Calculations with PBEsol in GPAW, one candidate at a time, look for a minimum direct gap of 0.949 eV within 0.040 eV among 8 crystals that contain selenium.

Each candidate's formation energy is already known from earlier calculations:

| candidate | structure | formation energy (eV/atom) |
|---|---|---|
| Mg2HgSe2S | Cmc2_1 | -0.91 |
| PdPtSe4 | P2_1/c | -0.26 |
| Mg3Cd3Se2S4 | Cm | -0.95 |
| Al4SeC2S | I-4 | -0.48 |
| Cd6SeS5 | Cm | -0.63 |
| Na2Li2TeSe | R3m | -0.99 |
| CdSe | wurtzite | -0.56 |
| Hg2Pb2Te3Se | Pm | -0.23 |

In earlier results for crystals that contain selenium, formation energies and minimum direct gaps mostly move in opposite directions: a higher formation energy usually means a smaller minimum direct gap. This guides the choice.

First candidate: PdPtSe4, 0.465 eV. Since the target is undershot, the next candidate is CdSe, whose formation energy is lower at -0.56 eV/atom, and it returns 0.541 eV. Since the result falls short, the next pick has a lower formation energy: Mg2HgSe2S at -0.91 eV/atom, yielding 1.533 eV. By a straight line through the last two results, the target lies near a formation energy of -0.70 eV/atom. Cd6SeS5, at -0.63 eV/atom, comes nearest and gives 0.901 eV. The results and the search rule point to a formation energy between -0.91 eV/atom and -0.63 eV/atom. No untried candidate falls inside that range, so the search stops here. The closest was Cd6SeS5, at 0.901 eV.